**Identifying a crystal with a specified elastic constant C13 among crystals of two elements**

We looked for an elastic constant C13 of 80.0 GPa, within 9.0 GPa, among 14 crystals of two elements. One candidate at a time was calculated with r2SCAN in the unnamed plane-wave code.

The following table reports, for each candidate, the volume per atom obtained in earlier calculations.

| candidate | volume per atom (Å³) |
|---|---|
| MoN (NiAs type) | 10.0 |
| La2O3 (P-4m2) | 18.7 |
| SiSn7 (P3m1) | 33.2 |
| InPd3 (I4/mmm) | 16.0 |
| BaCl2 (P-62m) | 29.4 |
| TaNi3 (I4/mmm) | 12.0 |
| MoSi2 (I4/mmm) | 13.4 |
| Nb2B (CdI2 type) | 14.7 |
| HgTe (P3_221) | 32.8 |
| Mo2N (P-31m) | 12.2 |
| LiNi8 (I4/mmm) | 10.6 |
| VO2 (I4/mmm) | 23.3 |
| CuIr (WC type) | 13.2 |
| RuGe2 (I4/mcm) | 15.5 |

Earlier results for crystals of two elements show that those with a larger volume per atom mostly have a lower elastic constant C13. This trend guides the choice of candidates.

The first candidate was MoN, with an elastic constant C13 of 242.8 GPa. The value was too high. The next candidate, VO2, has a larger volume per atom of 23.3 Å³, and it gave 82.3 GPa. It is therefore the crystal that was looked for. The search required two runs.